**Tuning the volume per atom of LiNbO3 (R3c) by strain along [11-20] under uniaxial stress**

The target was a volume per atom of 10.540 Å³ for LiNbO3 (R3c), with a tolerance of 0.006 Å³, and the setting to find was the strain along [11-20] under uniaxial stress. All runs used r2SCAN in the unnamed plane-wave code. The set of settings open to calculation was -1.5, -1, -0.5 and 0 %, and nothing else.

At 0 %, the first result was 10.580 Å³.

With the result too high, I used the fact that stretching a crystal usually gives it more volume to pick the side of the next step. −0.5 % gave 10.550 Å³.

The last step had gone the right way but not far enough, so the next run was at −1 %, further on. It gave 10.521 Å³.

I stopped once it was clear that no setting would work. −1 % and −0.5 % are neighbours, and their results enclosed 10.540 Å³, but neither came within the tolerance. A straight line through the two results crosses the target at about −0.67 %. The closest actual result was 10.550 Å³, for −0.5 %.

All runs mentioned so far are collected below in the order they were carried out.

| strain (%) | volume per atom (Å³) |
|---|---|
| 0 | 10.580 |
| −0.5 | 10.550 |
| −1 | 10.521 |